We search for the biaxial strain in its plane that brings the film height of Al2GaIn3Se6 (single layer) to 5.12 Å within 0.01 Å, using PBEsol in VASP. Runs are available at 0, +0.75, +1.5 and +2.25 % and at no other setting.

We start at +0.75 % and obtain 5.09 Å. The value lies below the target. With only one run, the direction is unclear, so a second run at +1.5 % follows and gives 5.06 Å. The linear estimate from the last two runs points to about 0.00 %, so we run at 0 %, the closest available setting. It yields 5.12 Å. With this the search reaches 5.12 Å within the tolerance and stops.